The question is at which thickness of a film with (001) faces the band gap of KI (rock salt) reaches 4.86 eV, within 0.01 eV. It is answered by HSE06@PBE calculations in GPAW. The calculations were done on structures that had previously been relaxed with PBE. Runs can be performed at the following settings only: 7.2, 10.8, 14.4 and 18 Å.

The first run is made at 10.8 Å, and 4.81 eV is obtained. This lies below the target. To see which way to go, a second run is made at 14.4 Å, which gives 4.80 eV.

The last step went the wrong way, so 7.2 Å, on the other side, is tried next. It gives 4.87 eV. This result is accepted, as it falls within the tolerance of the target. The search required three runs.